Finding the share of O replaced by N at which BaSrTi2O6 (Cm) reaches a target distance to the site's neighbours

For BaSrTi2O6 (Cm), the share of O replaced by N is sought at which the distance to the site's neighbours comes to 2.0547 Å, with a tolerance of 0.0050 Å. Each run is a PBE calculation in VASP. Calculations are available only at 0, 4.17, 8.33 and 16.67 %.

The search starts at 4.17 %, where the result is 2.0165 Å.

The value falls short of the target, but one run alone does not reveal the direction to go. A second run at 8.33 % gives 2.0518 Å. The result is close enough to 2.0547 Å to lie within the tolerance, so the search stops here.